A target formation energy among crystals of space group Pmmn

I look for a formation energy of −0.2440 eV/atom, within 0.0300 eV/atom, among 9 crystals of space group Pmmn. The calculations are done with PET-OMAD-S in UPET 0.3.1, one crystal at a time.

I already know the mean atomic mass of all candidates. Here it is:

```
candidate  mean atomic mass (u)
Ti2SiC                    33.96
NaCd                      67.70
SnPbTeS                  121.39
Cu3Sn                     77.34
Al4CuIr                   60.62
ZrHfSi2                   81.47
CuIr                     127.88
ZrTiN2                    41.78
PtIr3                    192.94
```

Among crystals of space group Pmmn, a higher mean atomic mass has mostly gone with a higher formation energy in earlier results, so I let that steer the search.

To begin, I calculate ZrHfSi2 and obtain a formation energy of −0.5904 eV/atom. Too low, then. I move to SnPbTeS, whose mean atomic mass is higher at 121.39 u, and get −0.3996 eV/atom. The value falls short, so I look for a higher mean atomic mass and pick CuIr, at 127.88 u. Its result is 0.0872 eV/atom. This is where the search ends without a match. The rule and the results both point to a mean atomic mass between 121.39 u and 127.88 u, and no untried candidate has one there. The nearest result belongs to SnPbTeS, at −0.3996 eV/atom.